The task is to find, among 13 films that contain aluminium, one with an electron affinity of 3.83 eV, give or take 0.09 eV. Each candidate is calculated in turn with PBEsol in Quantum ESPRESSO. Previous work has computed the band gap for each candidate. The table collects these values.

| candidate | crystal structure | film | band gap (eV) |
|---|---|---|---|
| Al3Cu2AgO6(100) | C2/m | 6.5 Å | 0.27 |
| Al5AsP2N2(11-20) | R3m | 7.1 Å | 1.31 |
| Al2SbP(11-20) | R3m | 8.2 Å | 0.84 |
| AlH3(11-20) | R-3c | 8.8 Å | 2.08 |
| AlBSbAs(11-20) | P3m1 | 7.5 Å | 0.23 |
| Al2AsP(11-20) | R3m | 17.7 Å | 0.90 |
| Sc3AlN4(010) | P2_1/m | 4.6 Å | 1.16 |
| LiAlF4(110) | – | 9 Å, F at the surface | 6.61 |
| AlGa2In2As5(11-20) | R3m | 8.3 Å | 1.01 |
| Al2GaP2N(100) | Imm2 | 3.6 Å | 1.25 |
| Y2ScAlO6(11-20) | – | 8 Å, O at the surface | 3.70 |
| Sc2Al3InN6(10-10) | P31m | 9.8 Å | 2.10 |
| Al2GaInSb4(11-20) | R3m | 11.0 Å | 0.49 |

In earlier results for films that contain aluminium, those with a larger band gap mostly had a smaller electron affinity. This rule shapes which candidate comes next.

1. The first candidate is Sc3AlN4(010). Its electron affinity comes out at 2.44 eV.
2. This is below the target. A candidate with a smaller band gap should help, and AlBSbAs(11-20) has one, at 0.23 eV. Its result is 4.31 eV.
3. A straight line through the last two results puts the target at a band gap of about 0.47 eV. Of the candidates left, Al2GaInSb4(11-20) comes nearest, at 0.49 eV. It gives 4.23 eV.
4. The result is too high. The next pick is AlGa2In2As5(11-20), with a larger band gap of 1.01 eV. It returns 4.02 eV.

What the search needed was a crystal with a band gap between 1.01 eV and 1.16 eV. Both the results so far and the rule guiding the search point to that range. Among the candidates not yet tried, none lies inside it. AlGa2In2As5(11-20) came nearest, with 4.02 eV.